# Finding the pressure that gives SeC2S2N2 (Pnma) a chosen volume per atom

The aim here is to find the pressure that gives SeC2S2N2 (Pnma) a volume per atom of 17.8 Å³, within 0.1 Å³. All runs use PET-OMat-S+D3(BJ), in UPET 0.3.1. Runs are available only at 0, 0.5, 1 and 1.5 GPa.

A first run is made at 0 GPa. The result is 19.0 Å³.
So far the value is too high. It is known that pressure lowers the volume per atom. The search therefore moves to 0.5 GPa, which gives 18.3 Å³.
By a linear estimate from the last two runs, the target lies at about 0.86 GPa. The next run is at 1 GPa, the closest setting. It gives 17.8 Å³.
This is within the tolerance. The search ends here.